Among 11 crystals of space group P6_3/mmc that contain platinum, we want one whose formation energy is -0.674 eV/atom, within 0.040 eV/atom. The formation energy is calculated for each candidate in turn, with PBEsol in VASP. The mean atomic mass of each candidate is already known and is listed below.

```
candidate  mean atomic mass (u)
Pt2Sb3                      151
Ag3Pt                       130
MnPtGe                      108
SrPtAs                      119
PdPt2                       166
Nb2Al3Pt                     77
Pt2Si3                       95
Mg2HgPt                     111
TiAlPt                       90
Mg2CdPt                      89
PtRu2                       132
```

Earlier results for crystals of space group P6_3/mmc that contain platinum show that a higher mean atomic mass mostly goes with a higher formation energy. We use that to guide the choice.

Our first run is on PtRu2, which gives 0.021 eV/atom. Too high. Next is Nb2Al3Pt, whose mean atomic mass is lower at 77 u, and it gives -0.691 eV/atom. This is the crystal we were looking for, so the search stops after two runs.